### Locating the strain along [001] under uniaxial stress at which GaInAsP (Pmm2) attains a given minimum direct gap

For GaInAsP (Pmm2), the question is which strain along [001] under uniaxial stress brings the minimum direct gap to 1.14 eV, within 0.01 eV. This is answered by calculations with HSE06 in VASP 6.6.1. The crystal structures had been relaxed with r2SCAN before these calculations. Runs are limited to -3.6, -2.4, -1.2 and 0 %, and no intermediate settings are available.

The first run, at 0 %, gives 1.12 eV.

At the extreme setting used first, the value was too low. Settings on one side are therefore the only ones left, and −2.4 % was tried next. It gave 1.21 eV.

The runs at −2.4 % and 0 % fall on either side of the target, so we continue at −1.2 %, between them, and find 1.17 eV.

The target of 1.14 eV falls between the results obtained for −1.2 % and 0 %, two adjacent settings, and both miss it by more than the tolerance. The search therefore ends with 0 % as the closest setting, at 1.12 eV. A straight line through the two results reaches the target near −0.5 %.

For reference, every run discussed so far is summarised below, in the order in which it was made.

| strain (%) | minimum direct gap (eV) |
|---|---|
| 0 | 1.12 |
| −2.4 | 1.21 |
| −1.2 | 1.17 |